The task is to find the strain along [1-100] under uniaxial stress at which W4SeS7 (P3m1) has a density of 7.90 g/cm³, to within 0.01 g/cm³. Each run uses PET-OMat-S+D3(BJ) in UPET 0.3.1. Runs can only be done at 0, +0.8, +1.6 and +2.4 %. Nothing in between is available.

We start at 0 % and obtain 8.03 g/cm³. We know that stretching a crystal usually lowers its density. With the value so far too high, the next setting to try is +0.8 %. It gives 7.99 g/cm³.

A straight line through the two latest runs crosses the target at about +2.60 %. The run at +2.4 %, nearest to this, gives 7.91 g/cm³. That is close enough to the target of 7.90 g/cm³, so the search stops here after three runs.

Each run described in this section is given in the table, ordered by when it was made.

```
strain (%)  density (g/cm³)
0                      8.03
0.8                    7.99
2.4                    7.91
```